We search 11 crystals of space group Pm that contain nitrogen for a longitudinal speed of sound of 6.72 km/s, within 0.08 km/s, calculating one candidate at a time with PET-OMAD-S+D3(BJ) in UPET. For each candidate, the mean nearest-neighbour distance from earlier calculations is given in the table.

```
candidate,mean nearest-neighbour distance (Å)
SiGePbN4,1.866
Y2Sc4GaInN8,2.231
Ge5SnN8,1.844
Si5PbN8,1.760
Si3Ge2SnN8,1.774
Hf5GeN8,1.986
ScAl3In4N8,1.975
Si2Ge3SnN8,1.786
TiSiGeN4,1.788
ScAl3B4N8,1.638
SiGe4SnN8,1.818
```

Earlier results for crystals of space group Pm that contain nitrogen show that those with a larger mean nearest-neighbour distance mostly have a lower longitudinal speed of sound. This trend guides the choice of candidates.

1. For the first candidate, SiGePbN4, the longitudinal speed of sound comes out as 5.71 km/s.
2. The result falls short of the target. The next candidate therefore has a smaller mean nearest-neighbour distance: Si5PbN8 (1.760 Å), which gives 7.53 km/s.
3. Joining the last two results by a straight line gives about 1.807 Å as the mean nearest-neighbour distance for the target. SiGe4SnN8, with 1.818 Å, is nearest among those left and gives 6.70 km/s.

The crystal matches the target value 6.72 km/s within the tolerance, which ends the search.